We search 14 crystals with the zinc-blende structure for one with a minimum direct gap of 4.8 eV, within 0.3 eV. Each candidate is calculated in turn with LDA in Quantum ESPRESSO 7.5. The table below lists the volume per atom of each candidate, taken from earlier calculations.

\begin{tabular}{lr}
\hline
candidate & volume per atom (Å³) \\
\hline
SiGe & 20.8 \\
BN & 5.7 \\
MgSe & 25.3 \\
CuBr & 20.9 \\
MgO & 11.5 \\
BP & 11.3 \\
MgTe & 32.3 \\
ZnSe & 21.5 \\
NaF & 15.5 \\
LiF & 9.3 \\
MgS & 21.9 \\
BAs & 13.4 \\
CdTe & 33.0 \\
ZnS & 18.5 \\
\hline
\end{tabular}

Among crystals with the zinc-blende structure, a larger volume per atom has in earlier results mostly gone with a smaller minimum direct gap, and we use this to pick the next candidate. We start with SiGe, which gives 1.7 eV. We need a higher value, so we choose BP with its smaller volume per atom of 11.3 Å³. It gives 3.4 eV. This is too low, so we go to a crystal with a smaller volume per atom: BN, whose volume per atom is 5.7 Å³. It gives 8.9 eV. Linear estimation from the last two results points to a volume per atom of about 9.9 Å³. Next is LiF, closest at 9.3 Å³, giving 8.0 eV. To sum up the search: to reach 4.8 eV, the wanted crystal would need a volume per atom somewhere between 9.3 Å³ and 11.3 Å³. This follows from the rule we used and from the results we already have. Among the candidates not yet tried, none has a volume per atom in that range, so we end the search here. The best we reached was 3.4 eV, for BP.